The work function of CaGa2 (P6/mmm) is to reach 3.90 eV within 0.02 eV. The thickness of a film with (11-20) faces needed is found by calculations with PBE in GPAW. Only the settings 4.3, 6.5, 8.6 and 10.8 Å are available for runs.

Run 1 at 10.8 Å: 3.97 eV.

With the value from the extreme setting too high, the search moves inward to 8.6 Å, which gives 3.91 eV.

The search is complete after two runs, as this result lies within tolerance.